**Screening crystals that contain thallium for a wanted band gap**

Among 9 crystals that contain thallium, one with a band gap of 3.70 eV (tolerance 0.08 eV) is sought. Each candidate is calculated in turn with PBE0 in VASP. The crystal structures were relaxed beforehand with r2SCAN. Candidates with their known mean atomic mass:

| candidate | mean atomic mass (u) |
|---|---|
| NbTlPt (half-Heusler) | 164.12 |
| K2TlBi3S6 (C2/m) | 91.82 |
| VTl3Se4 (I-43m) | 122.50 |
| Ta2NbTl3B2O12 (Amm2) | 64.08 |
| TlBiS2 (R-3m) | 119.37 |
| KTl2Bi3S6 (C2/m) | 105.60 |
| Y2GaTlO6 (R3) | 54.79 |
| GaTlTe2 (I4/mcm) | 132.33 |
| Tl4PbTe3 (I4/mcm) | 175.94 |

Guide: for crystals that contain thallium, earlier results show a smaller band gap mostly where the mean atomic mass is higher. NbTlPt comes first and yields 1.77 eV. Below the target, so a lower mean atomic mass is needed: K2TlBi3S6, at 91.82 u, gives 2.41 eV. Too low. Next is Y2GaTlO6, whose mean atomic mass is lower (54.79 u). Result: 3.65 eV. The result meets 3.70 eV within the tolerance, and this crystal is the one looked for.